Among 14 crystals of space group P2_1/m that contain oxygen, we look for one whose band gap is 3.536 eV, to within 0.200 eV. Each candidate is calculated separately with PBE, using VASP.

Earlier calculations provide the mean nearest-neighbour distance of every candidate, which we collect here.

```
candidate	mean nearest-neighbour distance (Å)
BSbO3	1.5046
HfNbO4	2.0651
CsPH2O4	1.4858
RbPH2O4	1.4632
LaYO3	2.2948
Na2ScPCO7	1.6288
LaAsO3	1.9477
Mg2Ga2O5	1.8876
Y2TiMnO6	2.0464
HfSiO4	1.7454
MgGeO2	1.9427
Li2TaNbGe2O10	1.8174
Y2O3	2.2617
NaHO	1.4260
```

In earlier results for crystals of space group P2_1/m that contain oxygen, crystals whose mean nearest-neighbour distance is larger mostly have a band gap that is smaller. This gives us a reasonable order in which to try the candidates. We begin with Na2ScPCO7, which gives 4.465 eV. The result is above the target. We therefore choose a candidate with a larger mean nearest-neighbour distance, namely Li2TaNbGe2O10 at 1.8174 Å, and obtain 3.586 eV. This crystal is the one we were looking for, so the search ends here.